For Co3Ni2Si10 (C2/m), I searched for the strain along [100] under uniaxial stress that gives a mean nearest-neighbour distance of 2.2596 Å within 0.0009 Å, using LDA in CP2K. The setting can only take the values -3, -2, -1 and 0 %.

A first run at 0 % yields 2.2701 Å.

Current result: too high. Stretching a crystal usually moves its atoms apart, so the correction points one way, and −2 % is the next run. It gives 2.2590 Å.

This is on target: 2.2590 Å at −2 %. Total: two runs.